At which biaxial strain in the (0001) plane does the density of SnC (R3m) reach 6.88 g/cm³, within 0.02 g/cm³? Calculations with PBE in the unnamed code answer this. Runs can only be done at -3.6, -2.4, -1.2 and 0 %. Nothing in between is available.

At 0 %, the first calculation yields 6.60 g/cm³. So far the result is too low. It is known that stretching a crystal usually lowers its density. This points to -1.2 % as the next setting, and it gives 6.74 g/cm³. From a linear estimate through the last two points, the target lies near -2.4 %. The closest available setting, -2.4 %, yields 6.87 g/cm³. This lies within the tolerance, and the search ends.

For reference, the runs are collected here in the order in which they were carried out.

\begin{tabular}{lr}
\hline
strain (\%) & density (g/cm³) \\
\hline
0 & 6.60 \\
-1.2 & 6.74 \\
-2.4 & 6.87 \\
\hline
\end{tabular}